# Tuning the density of ZnO (wurtzite) through the pressure

The aim is to find the pressure at which the density of ZnO (wurtzite) equals 5.87 g/cm³ to within 0.02 g/cm³. I use PET-OMAD-S calculations carried out with UPET. I could only run calculations at 0, 4, 8 and 12 GPa, so the answer is restricted to these settings.

I begin at 8 GPa, where I find 6.02 g/cm³.

At this point my result was too high. It is known that pressure raises the density, so the next setting I chose was 0 GPa, and it yielded 5.72 g/cm³.

Following a straight line through the last two runs, the target should lie near 4.0 GPa. The nearest available setting, 4 GPa, gives 5.87 g/cm³.

This is close enough to 5.87 g/cm³ to meet the tolerance, and I stopped there.

Below, the runs appear in the order of their execution.

<table>
<tr><th>pressure (GPa)</th><th>density (g/cm³)</th></tr>
<tr><td>8</td><td>6.02</td></tr>
<tr><td>0</td><td>5.72</td></tr>
<tr><td>4</td><td>5.87</td></tr>
</table>